We search 11 crystals of four elements for a crystal with a density of 6.3 g/cm³, accepting deviations up to 0.3 g/cm³. Each candidate is calculated separately with PBEsol in VASP 6.6.1.

To guide the search, we use the mean atomic mass, which is known for each candidate and is shown below.

| candidate | structure | mean atomic mass (u) |
|---|---|---|
| Cs2LiInCl6 | Fm-3m | 60.03 |
| Cd3Hg3Se5S | P3m1 | 113.83 |
| Na5LiBr2Cl4 | C2 | 35.29 |
| MgCd5Te4Se2 | P3m1 | 104.56 |
| ZrTaCN | P3m1 | 74.55 |
| Co5Pt3SiGe3 | P3m1 | 93.82 |
| TaVCdO6 | P-1 | 48.92 |
| MnCoRuSi | F-43m | 60.76 |
| SrZrS2F2 | P4mm | 46.83 |
| Ba2MnCoO6 | P4/mmm | 48.45 |
| Ta2Mo2Si5Ge3 | Amm2 | 76.01 |

Among crystals of four elements, a higher mean atomic mass has in earlier results mostly gone together with a higher density. The search uses this to decide which candidate to try.

As the first candidate we take ZrTaCN. Its density comes out at 10.6 g/cm³. Because the last result is too high, we move to SrZrS2F2, whose mean atomic mass of 46.83 u is lower. The calculation yields 4.9 g/cm³. From the last two results on a straight line, the target lies at about 53.64 u in mean atomic mass. The run on TaVCdO6 (48.92 u) gives 6.5 g/cm³. This crystal thus meets the target within the tolerance, which concludes the search after three runs.